This memo reports a search for the pressure at which Sc2AlGaO6 (P-6m2) has a density of 4.73 g/cm³, to within 0.02 g/cm³. All runs use PET-OMAD-S in UPET. Only the following settings can be checked: 0, 4, 8, 12 and 16 GPa.

The first run, at 0 GPa, gives 4.40 g/cm³. Current result: too low. It is known that pressure raises the density. That points to 8 GPa, which gives 4.57 g/cm³.

Drawing a straight line through the last two results puts the target near 15.5 GPa. At 16 GPa, the nearest setting available, the result is 4.73 g/cm³. Since this is within tolerance, the search ends after three runs.

Each run discussed so far appears in the following table, listed in the order it was made.

```
pressure (GPa)  density (g/cm³)
0                          4.40
8                          4.57
16                         4.73
```